# Finding a crystal with a chosen band gap among crystals that contain indium

Here 12 crystals that contain indium are checked one at a time for a band gap of 0.6 eV, to within 0.1 eV, using HSE06 in VASP. The geometries used here had been relaxed with r2SCAN first.

The mean atomic mass of each candidate is known in advance and listed here.

\begin{tabular}{lrr}
\hline
candidate & structure & mean atomic mass (u) \\
\hline
Sc3Ga2InN6 & C2/m & 39.43 \\
AlGa2In2P5 & R3m & 55.09 \\
GaInTeS2 & Imm2 & 75.25 \\
In3Ru & P4\_2/mnm & 111.38 \\
Ba2InBiO6 & Fm-3m & 69.45 \\
Al2GaIn2N5 & R3m & 42.34 \\
Al4Ga3InN8 & Cm & 34.00 \\
YSc2InN4 & R-3m & 43.71 \\
Al2GaIn3N6 & Cm & 46.02 \\
InBSbN & P3m1 & 65.35 \\
InTlS2 & I4/mcm & 95.83 \\
GaIn3As4 & R3m & 89.23 \\
\hline
\end{tabular}

Among crystals that contain indium, a higher mean atomic mass has mostly gone with a smaller band gap in earlier results. That guides the choice here. The search opens with Al2GaIn2N5, whose band gap is 1.8 eV. The result is too high. We move to Ba2InBiO6, whose mean atomic mass is higher at 69.45 u, and get 0.8 eV. The linear estimate is a mean atomic mass of about 74.87 u. GaInTeS2, whose mean atomic mass is 75.25 u, comes nearest and gives 2.7 eV. GaInTeS2 went the wrong way, which shows that the mean atomic mass alone does not settle it. Since the result is too high, we turn to In3Ru, which has a higher mean atomic mass (111.38 u). It gives 0.6 eV. This crystal meets the target, and we stop.